This search concerned the pressure needed for NaN3 (C2/m) to reach a volume per atom of 12.117 Å³, within 0.100 Å³. The volume per atom was calculated with PBEsol, using VASP. Runs could be performed only at 0, 1.5, 3, 4.5 and 6 GPa.

A first run was made at 6 GPa and gave 11.719 Å³. Because pressure lowers the volume per atom, and the value obtained so far was too low, the appropriate next setting was 3 GPa. It gave 12.609 Å³.

A straight line through the last two runs reached the target at about 4.7 GPa. The nearest available setting was 4.5 GPa, which gave 12.111 Å³. The search was therefore finished, having reached 12.117 Å³ within the tolerance.

The complete sequence of runs is summarised in the table that follows.

| pressure (GPa) | volume per atom (Å³) |
|---|---|
| 6 | 11.719 |
| 3 | 12.609 |
| 4.5 | 12.111 |